Determining the strain along [0001] under uniaxial stress needed for a given minimum direct gap of MnGeO3 (R-3)

Our question concerns MnGeO3 (R-3): for which strain along [0001] under uniaxial stress is its minimum direct gap equal to 3.63 eV, within a tolerance of 0.01 eV? We answer it by calculation, using VASP with HSE06. The geometry of each crystal was fixed in advance by a relaxation with r2SCAN. The available settings are limited to -3.6, -2.4, -1.2 and 0 %, and the answer must be sought among these.

A first calculation is made at -3.6 %. The result is 3.50 eV. With the first run at an end of the range and its result too low, the remaining candidates lie on one side. -2.4 % is run next and gives 3.55 eV. The last two runs define a straight line, which crosses the target at approximately -0.5 %. At the nearest available setting, 0 %, we obtain 3.63 eV. With this result the target is met within the tolerance. In total the search required three runs.